We want the minimum direct gap of ZnS (P6_3mc) at 3.20 eV, within 0.02 eV, and need the biaxial strain in the (0001) plane that gets us there. Method: HSE06@PBE, program: GPAW. Structures come from an earlier relaxation with r2SCAN. The available settings are limited to -1.5, 0, +1.5 and +3 %, and the answer must be sought among these.

At 0 % the first run comes out at 3.35 eV.

Too high so far. To see which direction helps, a second run at -1.5 %: 3.38 eV.

Wrong direction. We switched to +1.5 % on the other side and got 3.21 eV.

Close enough to 3.20 eV, so we're done.

The table below collects the runs above, oldest first.

```
strain (%)  minimum direct gap (eV)
0                              3.35
-1.5                           3.38
1.5                            3.21
```